This search varies the share of Se replaced by Te for Cd2SeS (P3m1). The target volume per atom is 27.777 Å³, within 0.100 Å³. Each run is a calculation with PET-OMAD-S in UPET. The choice of setting is limited to 0, 25, 50, 75 and 100 %.

Start at 0 %. The run gives 26.402 Å³. The value from the first run is too low. That run used an extreme setting, so only one direction is left. We take 25 % next. The result is 27.091 Å³. Drawing a straight line through the last two results points to about 50 %. The next run is at 50 %, the nearest possible. It gives 27.783 Å³. This is within the tolerance. The search ends.